Density of Al2PN (P3m1) as a function of pressure

We search for the pressure that brings the density of Al2PN (P3m1) to 2.903 g/cm³ ± 0.010 g/cm³, using LDA in VASP 6.6.1. Runs are restricted to 0, 5, 10 and 15 GPa, with no intermediate settings possible.

A first calculation at 0 GPa returns 2.797 g/cm³. The value so far is too low. Since pressure raises the density, the next run uses 5 GPa, which gives 2.906 g/cm³. This is within the tolerance, so the search ends after two runs.